We have 12 sheets that contain chlorine. We want one whose electron affinity is 1.82 eV, give or take 0.10 eV. Candidates are calculated one by one with r2SCAN+rVV10 in VASP. The geometries come from an earlier relaxation with PBE+D3(BJ).

We start from known values. Earlier calculations give the band gap listed here for each candidate.

| candidate | form | band gap (eV) |
|---|---|---|
| TiCl3 | 2 layers | 0.281 |
| Mg2BrCl3 | 2 layers | 6.253 |
| LiBiCl4 | 2 layers | 3.253 |
| ZrHfN2Cl2 | single layer | 2.370 |
| MgCdCl4 | single layer | 4.898 |
| AlCl3 | 3 layers | 5.923 |
| HfNCl | single layer | 2.593 |
| LiGaCl4 | 2 layers | 3.706 |
| MgCl2 | 2 layers | 6.758 |
| VClO | single layer | 0.163 |
| ZnCl2 | single layer | 5.286 |
| InClO | single layer | 3.208 |

For sheets that contain chlorine, earlier results link band gap and electron affinity. Where the band gap is larger, the electron affinity is mostly smaller. That steers the search.

Start with LiGaCl4. The calculated electron affinity is 4.41 eV. This is above the target. Next comes MgCl2, whose band gap is larger: 6.758 eV. It gives 1.82 eV. This is the crystal we were looking for.